Finding the biaxial strain in the (11-20) plane at which BP (wurtzite) reaches a target volume per atom

The aim is the biaxial strain in the (11-20) plane that brings the volume per atom of BP (wurtzite) to 11.539 Å³, within 0.030 Å³. Calculations with GFN1-xTB in tblite 0.8.0 answer this. Computations were restricted to -3.6, -2.4, -1.2 and 0 %.

Starting at -1.2 %, the result is 11.746 Å³. -2.4 % is chosen next because the value is too high and stretching a crystal usually gives it more volume. It gives 11.520 Å³. This meets the target within tolerance, which ends the search.